The question was at which share of Ba replaced by Ca the density of BaZrO3 (I4/mcm) would reach 4.519 g/cm³, within 0.080 g/cm³. Calculations with r2SCAN in VASP 6.6.1 were used to answer it. No settings other than 0, 25, 50, 75 and 100 % could be used for the runs.

A first run was made at 0 %. It gave 6.172 g/cm³. The first run used the extreme setting at one end of the available range, and its value was already too high. Only settings on one side of it could therefore bring the value down, and the next run used 25 %, which gave 5.786 g/cm³. The previous step had fallen short of the target while going in the right direction, so 75 % was taken next. It gave 4.960 g/cm³. The last step had gone the right way but not far enough, so the next run went further, to 100 %, and gave 4.504 g/cm³. Since the value was within the tolerance, the search concluded, having required four runs in all.

The following table gathers all the runs in the order in which they were made.

| share replaced (%) | density (g/cm³) |
|---|---|
| 0 | 6.172 |
| 25 | 5.786 |
| 75 | 4.960 |
| 100 | 4.504 |